**Which thickness of a film with (11-20) faces gives TaWC (P3m1) the wanted density of states near the Fermi level**

For TaWC (P3m1), the thickness of a film with (11-20) faces is varied until the density of states near the Fermi level comes within 0.008 states/eV per atom of 0.827 states/eV per atom. All runs use PBEsol in the unnamed plane-wave code. The choice of setting is limited to 4.6, 6.1, 7.7 and 9.2 Å.

The first calculation is done at 6.1 Å. It gives 0.726 states/eV per atom. Too low. A single run cannot show the direction, so 7.7 Å is tried next. It gives 0.718 states/eV per atom.

Moving that way made things worse. The other side is tried next, at 4.6 Å. The result is 0.827 states/eV per atom. That is within the allowed distance from 0.827 states/eV per atom. The search is complete.